We ask which of 12 crystals of two elements has an elastic constant C33 of 362.30 GPa, within 20.00 GPa. We compute the elastic constant C33 for one candidate at a time with PBEsol+D3(BJ) in SIESTA.

The following table lists the mean nearest-neighbour distance of every candidate from earlier calculations.

```
candidate,structure,mean nearest-neighbour distance (Å)
In2O3,R-3c,2.14
GaN,wurtzite,1.94
ZnTe,wurtzite,2.62
GaAs,wurtzite,2.44
SiC,wurtzite,1.88
HgTe,wurtzite,2.80
GaP,wurtzite,2.35
SiC,P6_3mc,1.88
InAs,wurtzite,2.63
InP,wurtzite,2.54
GeO2,rutile,1.90
InSe,P-6m2,2.65
```

Previous results on crystals of two elements indicate that the elastic constant C33 is mostly lower where the mean nearest-neighbour distance is larger. The search relies on this trend. The first candidate is HgTe. Its elastic constant C33 comes out as 79.86 GPa. This falls short of the target. The next candidate has a smaller mean nearest-neighbour distance. We choose GaP, with 2.35 Å, which yields 188.46 GPa. The result undershoots. A smaller mean nearest-neighbour distance should help, so we take GaN (1.94 Å). It returns 372.58 GPa. The target, 362.30 GPa, is thus met by this crystal. In total the search took three runs.